The task is to find the thickness of a film with (100) faces at which PdF2 (P4_2/mnm) has a work function of 6.59 eV, within 0.01 eV. The runs use PBEsol in GPAW. The set of possible settings is fixed. It consists of 4.8, 7.2, 9.6 and 12 Å.

First run: 9.6 Å, giving 6.67 eV. The result exceeds the target. To find the direction, a second run is made at 12 Å. Result: 6.69 eV.

The step went the wrong way. At 4.8 Å, on the opposite side, the value is 6.50 eV. The target falls between the runs at 4.8 Å and 9.6 Å. Next: 7.2 Å, with 6.59 eV. The tolerance is met. The search stops here.